### TiSnPb2O6 (Fm-3m): determination of the pressure that yields a target mean nearest-neighbour distance

The target is a mean nearest-neighbour distance of 2.1231 Å for TiSnPb2O6 (Fm-3m), with an accepted deviation of 0.0010 Å. The required pressure is found from a series of r2SCAN calculations in the unnamed plane-wave code. The available settings are limited to 0, 1.5, 3, 4.5 and 6 GPa, and no runs are possible at other values.

At 0 GPa, a value of 2.1420 Å is obtained in the first run. The next setting is 3 GPa, since the value so far is too high and pressure usually brings the atoms closer together. The run with 3 GPa returns 2.1307 Å. The last two runs are joined by a straight line, which meets the target at roughly 5.0 GPa. A run at 4.5 GPa, the nearest available setting, yields 2.1253 Å. To continue the change that moved the value toward the target, the next run is placed at 6 GPa. The result is 2.1202 Å. The search is closed without a setting that meets the tolerance. For 4.5 GPa and 6 GPa, neighbouring settings, the results enclose the target of 2.1231 Å, but both miss it by more than allowed. 4.5 GPa gives the closer result, 2.1253 Å. From a linear fit through the two results, about 5.1 GPa is estimated for the target.